I looked for one of 12 films that contain sodium with an ionisation energy of 3.99 eV within 0.20 eV, calculating the candidates one by one with LDA in SIESTA.

The candidates' mean nearest-neighbour distances, from calculations done earlier, are set out in this table:

```
candidate	crystal structure	film	mean nearest-neighbour distance (Å)
Na3Bi(0001)	P6_3/mmc	4.8 Å	3.0322
K2Na3Cl5(001)	–	14 Å, K at the surface	2.7542
Na2AgCl3(001)	–	8 Å, Na at the surface	2.6775
Na3P(0001)	P6_3/mmc	17.5 Å	2.8291
Na2Te(111)	antifluorite	8.4 Å	3.0409
Na2LiBi(10-10)	–	9 Å, Li at the surface	2.8506
NaCl(001)	rock salt	5.6 Å	2.7133
NaTlF2(11-20)	R-3m	7.0 Å	2.2675
Na2Li3F5(001)	–	10 Å, Na at the surface	1.9687
NaBiF4(11-20)	R-3m	4.0 Å	2.2083
Na3Li2Cl5(001)	–	14 Å, Li at the surface	2.5674
NaSnP(11-20)	P6_3mc	5.8 Å	2.6134
```

For films that contain sodium, previous results suggest that where the mean nearest-neighbour distance is larger, the ionisation energy is mostly lower. I let that guide the search. The search began with NaCl(001), giving 6.78 eV. Too high, so I moved to a crystal with a larger mean nearest-neighbour distance, namely Na2Te(111) (3.0409 Å), which gave 4.16 eV. So this is the crystal in question, and the search ended after two runs.